The question addressed here is which biaxial strain in its plane gives BiSbSe3 (single layer) a film height of 6.806 Å, with a tolerance of 0.010 Å. The answer is obtained from r2SCAN+D4 calculations in VASP 6.6.1. The set of admissible settings is restricted to 0, +0.75, +1.5 and +2.25 %.

A first calculation is carried out at 0 %. It gives 6.932 Å.

With the first run placed at the limit of the range and its value above the target, the choice of direction is fixed. The workflow proceeds to +1.5 %, for which the result is 6.829 Å.

Since the previous step moved toward the target without reaching it, the setting is advanced to +2.25 %, where the result is 6.776 Å.

No available setting reproduces 6.806 Å within the tolerance. The neighbouring settings +1.5 % and +2.25 % bracket the target, and the better of them, +1.5 %, gives 6.829 Å. A straight line through both results reaches the target at approximately +1.83 %.